Tuning the minimum direct gap of LiBr (wurtzite) by pressure

For LiBr (wurtzite), the pressure is adjusted until the minimum direct gap comes to 4.98 eV, within 0.02 eV. The minimum direct gap is calculated with WC in FLEUR. The crystal structures were relaxed with PBEsol before these calculations. Runs are available only at 0, 1.5, 3 and 4.5 GPa.

The first setting is 0 GPa. It gives 4.83 eV.

The starting setting was the most extreme one available. Its value fell short of the target. Settings on the far side do not exist, so the search moved the other way. With 1.5 GPa, the value is 4.97 eV. No further runs are needed. The tolerance is met.